### A survey of crystals of space group P3m1 that contain oxygen in search of a wanted density

To find a crystal among 13 crystals of space group P3m1 that contain oxygen whose density is 5.33 g/cm³, within 0.10 g/cm³, we run PBE calculations in VASP for one candidate at a time.

The mean atomic mass of each candidate is already known and is listed below.

| candidate | mean atomic mass (u) |
|---|---|
| MgBe3O4 | 14.42 |
| MgZn2O3 | 33.84 |
| NaLiTaO2 | 48.58 |
| MgZnO2 | 30.42 |
| MgSn2O3 | 51.62 |
| Mg2Co3GeO6 | 32.84 |
| BaSrMnSnO6 | 49.46 |
| LaSc2BiO6 | 53.38 |
| NaGaInCuO4 | 41.88 |
| HfTi2SnO8 | 43.41 |
| Zn5HgO6 | 51.96 |
| ZrNbSnO6 | 44.31 |
| AlWCO | 59.71 |

Earlier results help here. Among crystals of space group P3m1 that contain oxygen, those whose mean atomic mass is higher mostly have a density that is higher, and this guides the choice.

1. The search opens with Zn5HgO6, whose density is 6.52 g/cm³.
2. The result is too high. Following the rule of thumb, we pick HfTi2SnO8, which has a lower mean atomic mass of 43.41 u, and obtain 2.64 g/cm³.
3. The last two results, taken along a straight line, point to a mean atomic mass of about 49.34 u. Among those left, BaSrMnSnO6 with 49.46 u is nearest, and it gives 5.37 g/cm³.

This is the crystal that was sought, so the search ends here.